Finding the share of Ge replaced by Si that gives BaGe2 (I4_1/amd) a target lattice parameter a

The task is to find the share of Ge replaced by Si at which BaGe2 (I4_1/amd) has a lattice parameter a of 6.582 Å, to within 0.009 Å. The calculations use PBEsol in VASP. Our choice is restricted to 0, 25, 62.5, 87.5 and 100 %, because these are the only settings at which a run can be done.

We begin with 100 %, which gives 6.513 Å.

The first run used a setting at one end of the range, and its value came out too low. That leaves only settings on one side, so the next run uses 87.5 %, which gives 6.539 Å.

A linear estimate from the last two runs puts the target near 67 %. We run at 62.5 %, the closest available setting, and get 6.586 Å.

The target is met at 62.5 %, where the result is 6.586 Å. In all we needed three runs.

All the runs above appear in the table below, in the order in which they were performed.

| share replaced (%) | a (Å) |
|---|---|
| 100 | 6.513 |
| 87.5 | 6.539 |
| 62.5 | 6.586 |